Search for a target elastic constant C11 among crystals of space group I4/mmm

The search seeks, among 9 crystals of space group I4/mmm, one with an elastic constant C11 of 61.5 GPa to within 10.0 GPa, calculating each candidate in turn with PET-OMAD-S in UPET.

Earlier calculations give the following mean nearest-neighbour distances for the candidates.

```
candidate  mean nearest-neighbour distance (Å)
TaW2                                    2.7412
ZrTi2C3                                 2.1302
Hf3CN2                                  2.2511
Zr2HfC3                                 2.3153
Al3Mo2                                  2.5823
AuPdSn                                  2.7425
LaRu2As2                                2.5941
VRh8                                    2.6160
Ca2Bi                                   3.2319
```

For crystals of space group I4/mmm, earlier results indicate that the elastic constant C11 mostly falls as the mean nearest-neighbour distance rises: a larger mean nearest-neighbour distance usually means a lower elastic constant C11. This informs the selection. Calculation begins with Al3Mo2, whose elastic constant C11 is 179.5 GPa. The value is too high. AuPdSn is calculated next, because its mean nearest-neighbour distance of 2.7425 Å is larger. The result is 139.6 GPa. To lower the result, Ca2Bi, with a larger mean nearest-neighbour distance of 3.2319 Å, is calculated next: 57.6 GPa. The search ends here, as this crystal fulfils the requirement.